We determine, through calculations with PBE in VASP, the share of Ge replaced by C at which the mean nearest-neighbour distance of Si7Ge3Sn2 (Cm) equals 2.052 Å within 0.020 Å. Runs were possible at 0, 33.3, 66.7 and 100 % and at no other settings, which limits the question to these points.

The first run, at 33.3 %, gives 2.271 Å. Since the value is too high and one point gives no direction, we try 100 % next, which yields 2.049 Å. This lies within the tolerance, so the search ends here.